The aim was to identify the biaxial strain in the (010) plane at which CuBiO2 (Immm) has a volume per atom of 16.093 Å³, within 0.030 Å³. To this end, PET-MAD-S 1.6 calculations were carried out with UPET. The search is limited to the values -2.25, -1.5, -0.75 and 0 %, at which calculations can be performed.

The first calculation, performed at −1.5 %, yielded 15.922 Å³. The value obtained so far was too low. Since stretching a crystal usually gives it more volume, the search moved to −0.75 %, which gave 16.107 Å³. The target of 16.093 Å³ is thus met within the tolerance, and the search was concluded after two runs. Exactly 16.093 Å³ would be reached at approximately −0.807 %, as estimated by interpolation between the runs.